**How the strain along [0001] under uniaxial stress was adjusted to set the band gap of Al4Ga4AsP7 (P3m1)**

The task was to find the strain along [0001] under uniaxial stress that brought the band gap of Al4Ga4AsP7 (P3m1) to 1.09 eV, within 0.01 eV. Each run was a PBEsol calculation done in Quantum ESPRESSO. We restricted ourselves to -1, -0.5, 0, +0.5 and +1 %, because no calculations could be carried out at any other setting.

We started at -1 % and got 1.11 eV. We had started at one end of the range, and the result there was already too high. Because no setting lay further out on that side, the search could only continue in the other direction. The next run used -0.5 % and returned 1.09 eV. This was within the tolerance, so the search stopped here.